We look for a crystal with a mean nearest-neighbour distance of 2.4939 Å, within 0.0100 Å, among 13 crystals that contain tellurium. Candidates are calculated one at a time with Stillinger-Weber, using LAMMPS.

Each candidate's mean atomic mass is already available and is shown in the table below.

| candidate | structure | mean atomic mass (u) |
|---|---|---|
| Cd3TeSe2 | I-4m2 | 103.8 |
| Zn4TeSeS2 | R3m | 66.5 |
| Zn2Cd2Te3Se | R3m | 102.2 |
| Zn7Te2Se2S3 | Imm2 | 69.1 |
| Zn2Cd2TeSeS2 | Pm | 78.3 |
| Hg8Te6SeS | Amm2 | 155.1 |
| Cd3Te2Se | P31m | 111.9 |
| CdHg3Te2S2 | Cmm2 | 129.2 |
| Zn4Te2SeS | Cm | 78.5 |
| Zn3Cd3Te5S | P3m1 | 100.3 |
| Cd2HgTe3 | Pm | 134.7 |
| Zn10Te3SeS6 | P1 | 65.4 |
| Cd2TeSe | R3m | 107.8 |

Earlier results for crystals that contain tellurium show that those with a higher mean atomic mass mostly have a larger mean nearest-neighbour distance. This guides the choice of candidates. First, Zn10Te3SeS6 is calculated, giving 2.4143 Å. That is too low. A candidate with a higher mean atomic mass is needed, so Zn4Te2SeS (78.5 u) comes next and gives 2.4682 Å. The result is below the target. We therefore move to a crystal with a higher mean atomic mass, namely Zn3Cd3Te5S (100.3 u), which gives 2.6322 Å. After three runs, the search ends without a match. The results so far, together with the rule that guided the search, place the wanted crystal at a mean atomic mass between 78.5 u and 100.3 u. None of the remaining candidates falls in that range. The closest result was that of Zn4Te2SeS, at 2.4682 Å.